Which biaxial strain in the (001) plane brings the volume per atom of FeNi (Cm) to 11.45 Å³? We accept results within 0.02 Å³. Each run is done with VASP at the PBE level. The list of possible settings is fixed: -2, -1, 0, +1 and +2 %. Runs at other settings are not possible.

Starting point: 0 %. This gives 11.34 Å³. So far the result is too low. From physics, stretching a crystal usually gives it more volume. The next setting is chosen on the side this points to. +2 % gives 11.54 Å³. Drawing a straight line through the last two results gives about +1.1 %. The next run is at +1 %, the nearest option. The result is 11.44 Å³. That is within the tolerance of the target. The search ends here.